At what strain along [001] under uniaxial stress does the volume per atom of VAu4O4 (I-42m) come to 14.91 Å³? A result within 0.01 Å³ is accepted, and each run is made with PBEsol in VASP. The settings at which a calculation may be performed are restricted to 0, +1, +2 and +3 %.

The first run, at +3 %, gives 14.97 Å³. It is known that stretching a crystal usually gives it more volume. With the current value too high, the setting is therefore moved to +2 %, and 14.94 Å³ is obtained.

A straight line through the last two runs reaches the target at about +1.0 %. The nearest available setting is +1 %, which gives 14.91 Å³. This value is accepted, as it lies within the tolerance of the target.